**Pressure required for a target lattice parameter c in CaRuSeO2 (P4/mmm)**

The question considered is which pressure brings the lattice parameter c of CaRuSeO2 (P4/mmm) to 4.9564 Å, with a tolerance of 0.0200 Å. It is answered by PBE calculations in VASP. Calculations are available only at the following settings: 0, 5, 10 and 15 GPa.

At 5 GPa, the initial calculation yields 5.1459 Å. As pressure usually shortens the lattice parameters, and the value obtained so far was too high, the search continued with 10 GPa. The result was 5.0322 Å. A linear estimate from the last two results places the target near 13.3 GPa. The closest setting, 15 GPa, gives 4.9487 Å. With this result the target of 4.9564 Å is met within the tolerance, and the search ends.